Using PBEsol in Quantum ESPRESSO 7.5, we search for the biaxial strain in the (0001) plane that gives Li2ZrWO6 (R3) a density of 6.024 g/cm³, within 0.006 g/cm³. Calculations were possible only at -1.5, -1, -0.5 and 0 %.

Our first run is at 0 %, and it comes out at 5.984 g/cm³.

The value so far is too low. Since stretching a crystal usually lowers its density, the next setting should lie on the side that corrects this, so we try -1 %, which gives 6.064 g/cm³.

The straight line through the last two points meets the target at roughly -0.50 %. At -0.5 %, the closest available setting, the result is 6.023 g/cm³.

This run, at -0.5 %, gives 6.023 g/cm³ and meets the target, so we stop after three runs.